Calculations with LDA in CP2K determine the share of Pb replaced by Sn at which the lattice parameter b of Pb4TeSe2S (Pmmm) comes to 5.9892 Å, within 0.0050 Å. The choice of setting is restricted to 0, 25, 50, 75 and 100 %.

Starting at 0 % gives 6.0817 Å. The first run used an extreme setting and gave a value that is too high, which leaves settings on one side only. The next is 25 %, giving 6.0429 Å. A linear estimate from the last two runs puts the target near 60 %. The closest setting available is 50 %, which gives 6.0285 Å. Right direction, too short a step. The next run, further on at 100 %, gives 5.9742 Å. The last two runs, joined by a straight line, reach the target at about 86 %. The run at 75 %, the nearest setting, yields 5.9910 Å. The result is within the tolerance, so the search stops here, after five runs.